This entry tracks the search for the strain along [010] under uniaxial stress that brings the band gap of Zn5Te2S3 (C2) to 1.425 eV, within 0.004 eV, using PBEsol calculations in the unnamed code. Runs exist for 0, +1, +2 and +3 % and for no other settings.

We start at 0 %, which gives 1.477 eV. An extreme setting was tried first. The value there is too high. Only one direction is left open. Setting +1 % is run next. It yields 1.451 eV.

A straight line through the last two runs reaches the target at about +2.0 %. The nearest available setting is +2 %, which gives 1.423 eV. This lands within the tolerance around the target of 1.425 eV, so no further runs are needed.